The question for Sr2NbInO6 (Fm-3m) is this: at which pressure does its density come to 5.72 g/cm³, within 0.01 g/cm³? Calculations with PBE in VASP will tell us. Here the choice is limited: a run can be performed at 0, 1.5, 3 and 4.5 GPa, and at no other setting.

Our first run is made at 3 GPa and returns 5.78 g/cm³.

To correct a value that is too high, we use the fact that pressure raises the density. It points to 1.5 GPa as the next setting, for which we find 5.72 g/cm³. This meets the target of 5.72 g/cm³ within the tolerance, which brings the search to an end.